From 15 crystals of four elements, a crystal with a volume per atom of 10.93 Å³, within 0.70 Å³, is to be found. Candidates are calculated singly with revPBE in SIESTA 5.4.2. The candidates are listed with their known mean atomic mass.

| candidate | structure | mean atomic mass (u) |
|---|---|---|
| Ba2ZrNbO6 | P4/mmm | 55 |
| Sr2VSbO6 | Pm | 44 |
| YScGaN3 | I4mm | 41 |
| In2SiGeO7 | Cm | 40 |
| ZrTi2Pb3O9 | Cmmm | 64 |
| LaCuPCl | R3m | 67 |
| Hg4TeSeS2 | Cm | 134 |
| Y2MgNiAu | Cmmm | 92 |
| Sr3Hf2TiO9 | P-3m1 | 54 |
| Ba2TiPbO6 | P4/mmm | 63 |
| Ga4TeSe2S | Cm | 75 |
| MgZnCd4O6 | Cm | 53 |
| Li2TiWO6 | P4/m | 34 |
| ZrTiPb2O6 | P4/mmm | 65 |
| Li2NbSbO6 | R3 | 32 |

In choosing among the candidates, use is made of the observation that, for crystals of four elements, a higher mean atomic mass mostly goes with a larger volume per atom.

1. A volume per atom of 29.84 Å³ is obtained for Hg4TeSeS2, the first candidate.
2. The result is too high. ZrTiPb2O6, whose mean atomic mass is lower at 65 u, follows and gives 13.84 Å³.
3. A straight line through the last two points meets the target at a mean atomic mass of about 52 u. The nearest remaining crystal is MgZnCd4O6 (53 u), which gives 12.72 Å³.
4. A straight line through the last two results puts the target at a mean atomic mass of about 34 u. Li2TiWO6 comes nearest among those left (34 u) and gives 11.00 Å³.

The crystal sought is thus identified after four runs.